**Finding the pressure that gives SnBr4 (P2_1/c) the wanted band gap**

This part looks for the pressure that gives SnBr4 (P2_1/c) a band gap of 3.15 eV, within 0.03 eV. All runs use HSE06@PBE in GPAW. All calculations start from structures relaxed with r2SCAN+D3(BJ). We can only run the calculation at 0, 2, 4 and 6 GPa.

At 0 GPa, the first run gives 3.69 eV. A first run at the outermost setting gave a value that was too high. The only way to go from there is toward the other end, so we tried 4 GPa next and got 3.25 eV. The direction was right, the distance too short. A run further along at 6 GPa gives 3.15 eV. The run at 6 GPa gives 3.15 eV, which meets the target. The search took three runs.